## Search for the biaxial strain in the (0001) plane at which Ta3AlC2 (P6_3/mmc) reaches a target density

Which biaxial strain in the (0001) plane gives Ta3AlC2 (P6_3/mmc) a density of 12.682 g/cm³, within 0.020 g/cm³? This is determined with PBE in VASP. Calculations can be run at -2.25, -1.5, -0.75 and 0 % only.

First run at 0 %: 12.281 g/cm³. The value so far is too low. Since stretching a crystal usually lowers its density, the next run uses -0.75 %, which gives 12.407 g/cm³. A linear estimate through the last two results gives about -2.39 %. Nearest available is -2.25 %: 12.670 g/cm³. The result is within the tolerance, and the search stops.